Target: a maximum zone-centre phonon frequency without LO shift of 331 cm⁻¹, within 20 cm⁻¹, among 16 crystals that contain zinc. Candidates are computed in turn with PBEsol in Quantum ESPRESSO.

Earlier calculations already provide the bulk moduli of the candidates, shown here:

```
candidate	bulk modulus (GPa)
CaZn5 (P6/mmm)	75
Zn4TeS3 (P3m1)	68
Mg2ZnCdO4 (P4mm)	152
Zn3CdSe4 (Cm)	61
Zn3BeS4 (P3m1)	82
ZnIn4CdO8 (F-43m)	145
CsZnF3 (cubic perovskite)	77
ZnSiO3 (Amm2)	109
Zn2TeSe (P3m1)	57
Ba2ZnN2 (I4/mmm)	60
ZnGeP2 (I-42d)	84
ZnHgSe2 (P6_3mc)	56
Zn2BeSe2S (Imm2)	75
ZnTe (P6_422)	57
ZnAlAsS (R3m)	73
TiZnCu2 (Heusler)	152
```

Earlier results for crystals that contain zinc show that a higher bulk modulus mostly goes with a higher maximum zone-centre phonon frequency without LO shift, which guides the choice.

Zn2BeSe2S comes first. Its maximum zone-centre phonon frequency without LO shift is 526 cm⁻¹. To come down, the next choice is ZnHgSe2, whose bulk modulus of 56 GPa is lower. It gives 224 cm⁻¹. Linear estimate: a bulk modulus of about 63 GPa. Nearest remaining candidate Zn3CdSe4 (61 GPa), result 217 cm⁻¹. Zn3CdSe4 breaks the rule of thumb and moves away from the target. Since bulk modulus is not all that counts, the search goes on. Since the result falls short of the target, the next candidate is chosen with a higher bulk modulus. This is ZnAlAsS, with a bulk modulus of 73 GPa, and its calculation yields 407 cm⁻¹. From the last two results, a straight line points to a bulk modulus near 68 GPa. Zn4TeS3 is nearest among those left, with 68 GPa, and gives 334 cm⁻¹. The result meets the target of 331 cm⁻¹, which ends the search with this crystal.